In this section I look among 12 films with (11-20) faces that contain oxygen for one whose work function is 4.8 eV, to within 0.1 eV. Each candidate was calculated in turn with PBEsol, using VASP 6.6.1. From earlier calculations, the mean nearest-neighbour distance of each candidate is already known. I list these values in the following table.

| candidate | crystal structure | film | mean nearest-neighbour distance (Å) |
|---|---|---|---|
| CoPtO2(11-20) | R-3m | 7.0 Å | 1.89 |
| ZnCuO2(11-20) | P3m1 | 4.8 Å | 1.86 |
| SrMg2CO(11-20) | P3m1 | 5.6 Å | 2.17 |
| HfTa2O6(11-20) | P-3m1 | 3.6 Å | 1.99 |
| LiNiSO(11-20) | R3m | 9.1 Å | 1.96 |
| V2CO(11-20) | R-3m | 4.4 Å | 1.97 |
| CoPdO2(11-20) | R-3m | 5.6 Å | 1.87 |
| SrZrO2(11-20) | R3m | 3.6 Å | 2.14 |
| LiTaO2(11-20) | P6_3/mmc | 4.3 Å | 1.92 |
| Na2LiSbO4(11-20) | P-6m2 | 7.2 Å | 1.98 |
| Ga2InCuO4(11-20) | P-6m2 | 7.5 Å | 1.92 |
| Ti2O(11-20) | CdI2 type | 7.4 Å | 2.01 |

Among films with (11-20) faces that contain oxygen, a larger mean nearest-neighbour distance has mostly gone together with a smaller work function in earlier results, and I let this guide my choice. I began with V2CO(11-20), for which the work function comes out as 4.1 eV. This is too low, so I turned to a crystal with a smaller mean nearest-neighbour distance: CoPtO2(11-20), whose mean nearest-neighbour distance is 1.89 Å. It gives 4.6 eV. From the last two results, a linear estimate gives a mean nearest-neighbour distance of about 1.86 Å for the target. The candidate left with the closest mean nearest-neighbour distance is ZnCuO2(11-20) (1.86 Å), and it gives 5.5 eV. The straight line through the previous two points meets the target at a mean nearest-neighbour distance near 1.88 Å. I chose CoPdO2(11-20), at 1.87 Å, as the nearest remaining candidate and found 4.8 eV. That matches the target of 4.8 eV, and the search among the crystals is complete.